Screening crystals of space group I-4m2 that contain selenium for a target density

To find a crystal among 11 crystals of space group I-4m2 that contain selenium with a density of 4.657 g/cm³ (within 0.030 g/cm³), candidates were calculated one after another at the PBE level using the unnamed plane-wave code. The previously known mean atomic masses of the candidates are collected in the following table.

```
candidate,mean atomic mass (u)
ZnCd2SeS2,72.22
Zn2BeSe3,62.78
Be3Se2S,36.17
Cd3Se2S,87.87
Zn2Be3Se5,55.27
Zn2CdSe3,80.01
ZnCd2Se3,87.85
Cd2Hg3Se5,122.14
Cd3SeS2,80.05
Cd3TeSe2,103.80
Zn5Se3S2,62.79
```

For crystals of space group I-4m2 that contain selenium, earlier results indicate that the density is mostly higher where the mean atomic mass is higher. We use this to guide the choice.

1. The search starts with Zn2BeSe3, which yields a density of 4.880 g/cm³.
2. The value lies above the target, and the next candidate, Zn2Be3Se5, has a lower mean atomic mass of 55.27 u. It yields 4.656 g/cm³.

Since this lies within the tolerance, this crystal is the one that was looked for, and two runs were needed in all.